Among 15 crystals that contain silicon, a crystal is sought whose minimum direct gap equals 1.171 eV, within 0.200 eV. Each candidate is calculated in turn with HSE06 in VASP 6.6.1. Structural relaxation preceded the calculations and was carried out with PBEsol.

Listed below is the mean atomic mass of each candidate, known before the search.

```
candidate,mean atomic mass (u)
SiS2 (Pa-3),30.74
TiPdSi (half-Heusler),60.79
SiGe3 (R3m),61.49
Si7GeSn4 (Pm),62.01
Si5Ge2C3 (C2),32.17
Si2Sn (P3m1),58.29
Si3Ge3N8 (Pm),29.59
SiGeSn2 (P3m1),84.53
CaAlSiH (P3m1),24.04
HfSi3O8 (R3m),32.56
Ge2SiN4 (R3m),32.77
Zn2MoSiO7 (Cm),33.34
ZrSiO4 (I4_1/amd),30.55
Si3SnC4 (P3m1),31.38
TiSiO4 (I-4m2),23.32
```

Guided by earlier results for crystals that contain silicon, in which a higher mean atomic mass mostly came with a smaller minimum direct gap, the search picks its candidates accordingly. For the first candidate, TiPdSi, the minimum direct gap comes out as 2.110 eV. Because the last result is too high, Si7GeSn4 is chosen next for its higher mean atomic mass, 62.01 u. It yields 0.808 eV. A lower mean atomic mass is needed after this low result, and SiGe3, at 61.49 u, is calculated next, giving 1.049 eV. Since its value falls within the tolerance, this crystal is the one sought.